Among 12 crystals of space group P3m1 that contain nitrogen, the search looks for a formation energy of −0.357 eV/atom, allowing 0.040 eV/atom. Each candidate is calculated separately with PBE in VASP 6.6.1. Each candidate has a volume per atom from earlier calculations. These are listed below.

| candidate | volume per atom (Å³) |
|---|---|
| MgSiN2 | 11.1 |
| Al2InP2N | 19.0 |
| HfWCN | 11.3 |
| Al3InAs2N2 | 17.9 |
| CdSiN2 | 12.5 |
| NbMoN | 13.1 |
| ZrW2N3 | 13.0 |
| HgSiN2 | 12.7 |
| TiVWN3 | 9.5 |
| ScAl4GaN6 | 11.5 |
| ZnSiN2 | 10.8 |
| AlGa3Sb3N | 25.5 |

The choice of the next candidate follows a trend from earlier results for crystals of space group P3m1 that contain nitrogen: where the volume per atom is larger, the formation energy is mostly higher as well.

The calculation for TiVWN3 comes first and yields −0.883 eV/atom. This is too low, so the next candidate has a larger volume per atom: NbMoN, with 13.1 Å³. It gives −0.474 eV/atom. The value is too low. The candidate Al2InP2N has a larger volume per atom, 19.0 Å³, and its result is −0.261 eV/atom. Fitting a straight line to the last two points places the target near a volume per atom of 16.3 Å³. Al3InAs2N2, with 17.9 Å³, is nearest among those left and yields −0.350 eV/atom. With this result inside the tolerance, the crystal is identified and the search is complete after four runs.